To find an ionisation energy of 2.9 eV within 0.1 eV among 11 films that contain carbon, candidates are calculated one at a time with PBEsol in VASP. Values of mean nearest-neighbour distance for all candidates, taken from earlier calculations, are as follows.

```
candidate	crystal structure	film	mean nearest-neighbour distance (Å)
Si9C(100)	Imm2	3.7 Å	2.0896
CsCSN(100)	Pnma	7.9 Å	1.7844
Al2TeC(11-20)	R3m	7.2 Å	2.0897
Al2CO(11-20)	R3m	9.7 Å	1.8763
TiSi3C4(11-20)	P3m1	6.3 Å	1.8357
Pb3Se2C3O7(010)	–	8 Å, Se at the surface	1.5990
HfSi2C3(110)	Cmc2_1	5.0 Å	1.8760
KSeCN(010)	Pbcm	16.7 Å	1.7620
Ti2C(001)	Fd-3m	4.3 Å	2.0773
Li2CN2(100)	I4/mmm	5.5 Å	1.5382
Y2MgC2(11-20)	P-6m2	7.5 Å	2.2405
```

For films that contain carbon, earlier results indicate that the ionisation energy is mostly lower where the mean nearest-neighbour distance is larger. This guides the choice.

1. We start with Si9C(100), whose ionisation energy comes out as 5.2 eV.
2. Being too high, the result calls for a larger mean nearest-neighbour distance. Y2MgC2(11-20), with 2.2405 Å, gives 2.9 eV.

This crystal matches the target of 2.9 eV within tolerance and is the one sought, found after two runs.